Candidates from crystals that contain selenium with a target maximum zone-centre phonon frequency without LO shift

Among 8 crystals that contain selenium, a maximum zone-centre phonon frequency without LO shift of 317 cm⁻¹ (tolerance 7 cm⁻¹) is sought. Each candidate is calculated in turn with PBEsol using the unnamed code. The following table gives the known mean atomic mass of every candidate.

```
candidate    structure  mean atomic mass (u)
LiAgB2Se4          I-4                  56.5
Y2Si2Se7          C2/m                  71.5
MgCu2SnSe4       I-42m                  73.2
Zn3Cd2SeS4       I-4m2                  62.8
Cd4TeSe2S           Pm                  95.9
LiAlSe2          I-42d                  48.0
Zn3Hg2Se5         Imm2                  99.2
Sr2Li2SeSF2       P4mm                  42.3
```

In earlier results for crystals that contain selenium, the maximum zone-centre phonon frequency without LO shift is mostly lower when the mean atomic mass is higher. This is used to choose the next candidate.

The first candidate is Zn3Hg2Se5, with a calculated maximum zone-centre phonon frequency without LO shift of 221 cm⁻¹. The result falls short of the target. Next is a crystal with a lower mean atomic mass, MgCu2SnSe4 (73.2 u), which gives 293 cm⁻¹. The straight line through the last two results reaches the target at a mean atomic mass of about 64.5 u, and Zn3Cd2SeS4 (62.8 u) is closest among those left. It gives 313 cm⁻¹. It matches the target of 317 cm⁻¹. Search complete after three runs.